The biaxial strain in the (0001) plane at which SiS2 (CdI2 type) reaches a given density

The runs below search for the biaxial strain in the (0001) plane that gives SiS2 (CdI2 type) a density of 2.99 g/cm³, allowing 0.01 g/cm³ either way. They were done with LDA in ABINIT. Within this data set, results can only be looked up at -1.5, 0, +1.5 and +3 %.

The first setting tried is 0 %, and the result is 2.92 g/cm³. Because stretching a crystal usually lowers its density, a value that is too low tells us which side to search next. The next setting is -1.5 %, with a result of 2.99 g/cm³. Since this falls within the tolerance, the search is complete.